Here the goal is a band gap of 1.532 eV for Mo2SeS3 (single layer), within 0.030 eV, and the setting to vary is share of S replaced by Te. All runs use sX-LDA in VASP. The crystal structures had been relaxed with HSE06 before these calculations. Runs were only possible at 0, 16.7, 66.7, 83.3 and 100 %, so the answer is limited to those points.

The first run, at 0 %, gives 1.897 eV. With the first run at the end of the range already too high, the search could only move one way. Running 66.7 % gave 1.527 eV. That matches 1.532 eV within tolerance, so the search is done. Between the runs, an interpolation puts exactly 1.532 eV at roughly 65.8 %.